The density of Ta2NbN3 (P-6) depends on the biaxial strain in the (0001) plane, and PBEsol runs in VASP 6.6.1 are used to find where it reaches 12.31 g/cm³, within 0.02 g/cm³. Only the settings -1, -0.5, 0, +0.5 and +1 % are supported for runs.

The first run, at -1 %, gives 12.41 g/cm³.
The current value is too high. Since stretching a crystal usually lowers its density, the next run uses 0 %, which gives 12.22 g/cm³.
From the last two runs, a linear estimate places the target at about -0.47 %. At -0.5 %, the nearest setting available, the result is 12.32 g/cm³.
With this result inside the tolerance, the workflow finishes after three runs.

Each run mentioned so far is listed below, ordered by the time it was made.

```
strain (%)  density (g/cm³)
-1                    12.41
0                     12.22
-0.5                  12.32
```